Solution: choosing the biaxial strain in the (0001) plane that gives In6As5P (P3m1) its wanted mean nearest-neighbour distance

Question: which biaxial strain in the (0001) plane gives In6As5P (P3m1) a mean nearest-neighbour distance of 2.6123 Å, within 0.0020 Å? It is answered by runs with PBEsol in the unnamed code. At settings other than -2.4, -1.2, 0, +1.2 and +2.4 %, no runs are possible.

A first calculation at +1.2 % yields 2.6213 Å. The value so far is too high. Since stretching a crystal usually moves its atoms apart, the next setting is 0 %, which gives 2.6122 Å. Here the result meets the target of 2.6123 Å within the tolerance, and the search is finished.